Calculations in SIESTA 5.4.2 with PBEsol+D3 are used here. They should find the share of Ga replaced by Al at which GaInN2 (R3m) reaches a density of 6.241 g/cm³, within 0.050 g/cm³. For this search, the available settings are 0, 33.3, 66.7 and 100 %. Values in between cannot be calculated.

Run one is at 100 %. It yields 5.485 g/cm³. At the end of the range, the first run gave a value that is too low. That leaves settings on one side only. Next is 66.7 %, which gives 5.859 g/cm³. The linear estimate from the last two runs is 33 %. Nearest to that is 33.3 %, which gives 6.219 g/cm³. The result matches 6.241 g/cm³ within the tolerance. We stop here.